Aim: to find the share of Zn replaced by Cd at which the mean nearest-neighbour distance of ZnO (wurtzite) reaches 2.23 Å, within 0.01 Å. Method: CHGNet 0.3.0 calculations in the chgnet package. The protocol allows calculations at 0, 33.3, 50, 83.3 and 100 % and at no intermediate or further settings.

First setting: 83.3 %. Result: 2.13 Å. The result lies below the target. A single run cannot indicate the direction of change, so a second is made at 33.3 %, returning 2.04 Å. The step went the wrong way, so the next run is at 100 %, on the other side. It gives 2.23 Å. The result agrees with the target of 2.23 Å to within the tolerance, so the search is complete after three runs.